Which of 16 crystals that contain titanium had a maximum zone-centre phonon frequency without LO shift of 861.4 cm⁻¹, within 30.0 cm⁻¹? To find out, we calculated the maximum zone-centre phonon frequency without LO shift of one candidate at a time, using MACE-MPA-0+D3(BJ) in MACE. The mean atomic mass of each candidate was known beforehand and is listed below.

| candidate | structure | mean atomic mass (u) |
|---|---|---|
| TiNiGe | half-Heusler | 60 |
| ZrTi5N4O6 | Cm | 30 |
| TiVO4 | P2_1/m | 27 |
| TiSnSe2S2 | P3m1 | 65 |
| ZrHf2Ti2S10 | C2 | 58 |
| SrTi2SnO6 | P4/mmm | 40 |
| SrTiO3 | P4mm | 37 |
| Ba2SrTi3O9 | Pm | 43 |
| Ti2GeO6 | C2 | 29 |
| TiSn3Se3S5 | Pm | 67 |
| Mg4TiSiO8 | F-43m | 22 |
| SrCaTi2O6 | Fm-3m | 32 |
| SrTi2B2O7 | R32 | 26 |
| YTiAl2O6 | Imm2 | 29 |
| BaCaTi2O6 | P4mm | 37 |
| KLaTi2O6 | I-42m | 37 |

Our choice was guided by earlier results for crystals that contain titanium. In those, a higher mean atomic mass had mostly come with a lower maximum zone-centre phonon frequency without LO shift.

Our first calculation was for TiVO4, which gave 959.6 cm⁻¹. The last value was too high, so we looked for a higher mean atomic mass. With 32 u, SrCaTi2O6 fit, and it gave 867.8 cm⁻¹. Its result fell within the tolerance of the target, and we ended the search after two runs.